This section looks for the pressure at which the density of LaLuAl2O6 (I-42m) is 7.382 g/cm³, within 0.020 g/cm³. All runs use PET-OMat-S in UPET 0.3.1. Calculations can be carried out only at the following settings: 0, 3, 6 and 12 GPa.

The search starts at 0 GPa, which gives 7.273 g/cm³. So far the result is too low, and pressure raises the density. This points to 3 GPa as the next setting, which yields 7.383 g/cm³. This meets the target of 7.382 g/cm³ within the tolerance, and no further runs are needed after two runs.